### Finding the thickness of a film with (11-20) faces that gives AuPt (WC type) a chosen mean nearest-neighbour distance

The goal is to find the thickness of a film with (11-20) faces that gives AuPt (WC type) a mean nearest-neighbour distance of 2.6675 Å, within 0.0030 Å. Calculations with MACE-MPA-0 in MACE 0.3.16 are used for this. Results can be computed for 5.6, 7, 8.3 and 9.7 Å, but not for any other setting.

The first run, at 8.3 Å, gives 2.7049 Å. The result is above the target. With only one run, the direction is not yet known. A second run at 7 Å gives 2.6959 Å.

The value moved toward the target, but it did not reach it. So I went further, to 5.6 Å. The result is 2.6673 Å. The result matches 2.6675 Å within the tolerance. So the search stops after three runs.

The following table gives each run in the order of calculation.

| thickness (Å) | mean nearest-neighbour distance (Å) |
|---|---|
| 8.3 | 2.7049 |
| 7 | 2.6959 |
| 5.6 | 2.6673 |